This section looks for the biaxial strain in the (0001) plane at which K2PtC2 (P-3m1) has an in-plane stress of -0.66 GPa. A deviation of 0.10 GPa is allowed. The calculations use PET-OMat-S+D3(BJ) in UPET 0.3.1. The set of possible settings is -2, -1, +1 and +2 %, and no others can be run.

The first calculation is at +2 %. The result is 1.19 GPa. So far the result is too high. Since more stretching needs more tensile stress, the next setting should be -1 %. The run with -1 % gives -0.68 GPa. This is within the tolerance. The search is complete.